The volume per atom of La2Cu2SnPb (P-6m2) as a function of biaxial strain in the (0001) plane

In this example, runs with PBEsol in GPAW are made at different settings of biaxial strain in the (0001) plane until the volume per atom of La2Cu2SnPb (P-6m2) lies within 0.030 Å³ of 24.117 Å³. The admissible settings are -1.6, -0.8, 0, +0.8 and +1.6 %, and no values between them are computed.

A first calculation at +0.8 % gives 24.602 Å³. The current value is too high, and stretching a crystal usually gives it more volume. Accordingly, −0.8 % is chosen next. It gives 24.295 Å³. A linear estimate gives about −1.73 %. The next run uses the nearest available setting, −1.6 %, and yields 24.127 Å³. This is within the tolerance, so the search ends.

The following table gives the runs in the sequence in which they were carried out.

```
strain (%),volume per atom (Å³)
0.8,24.602
-0.8,24.295
-1.6,24.127
```